### Finding the pressure that gives W (bcc) a chosen mean nearest-neighbour distance

What pressure gives W (bcc) a mean nearest-neighbour distance of 2.7272 Å, within 0.0030 Å? PET-MAD-S 1.6 calculations in UPET 0.3.1 provide the answer. The choice is limited to 0, 5, 10 and 20 GPa, since runs are possible only there.

The first run, at 0 GPa, gives 2.7458 Å. The value so far is too high. Since pressure usually brings the atoms closer together, the next setting is 10 GPa, which gives 2.7097 Å. A straight line through the last two runs reaches the target at about 5.2 GPa. The nearest available setting, 5 GPa, gives 2.7270 Å. This is within the tolerance, so the search ends after three runs.

All runs described above are collected here in order.

```
pressure (GPa)  mean nearest-neighbour distance (Å)
0                                            2.7458
10                                           2.7097
5                                            2.7270
```